The question is which biaxial strain in the (110) plane gives Ba2TiSnO6 (P4/mmm) a strain normal to the plane of 0.86 %, within 0.08 %. It was answered by calculations with CHGNet 0.3.0 in the chgnet package. Bear in mind that we can only look at -1, -0.5, +0.5 and +1 %, since those are the settings for which runs can be done here.

Starting from +0.5 %, the first result is −0.39 %. The value so far is too low. Since a crystal that is stretched in a plane usually gets thinner across it, the next setting to try is −0.5 %, which gives 0.41 %. A straight line through the last two runs reaches the target at about −1.06 %. The nearest available setting is −1 %, which gives 0.81 %. The search is finished: the result lies within the tolerance, reached in three runs.